Here we search among crystals. There are 10 crystals that contain germanium to choose from. We want a volume per atom of 11.690 Å³ (within 0.200 Å³). Each calculation uses GPAW 26.7.0 with PBEsol and covers one candidate. The table below lists the mean atomic mass of each candidate. These values are already known.

```
candidate	structure	mean atomic mass (u)
Zr2Si3GeN8	R-3m	32
Ti2V2Si3Ge	Pmmm	44
Hf3Ge3N8	R3	62
Ge6O	P-31m	65
TaNbGe	P3m1	115
W3MoSi7Ge	Imm2	76
Sc2AgGeN4	P-6m2	41
Si5Ge3	Pm	45
ScWSiGe	Pmc2_1	82
Fe2GeO	Cmmm	50
```

We can use a trend seen in crystals that contain germanium. Those with a higher mean atomic mass mostly have a larger volume per atom. Candidate one is Hf3Ge3N8, with a result of 13.320 Å³. Above the target, so the next candidate should have a lower mean atomic mass. Fe2GeO, at 50 u, gives 11.560 Å³. That is our crystal. In total we made two runs.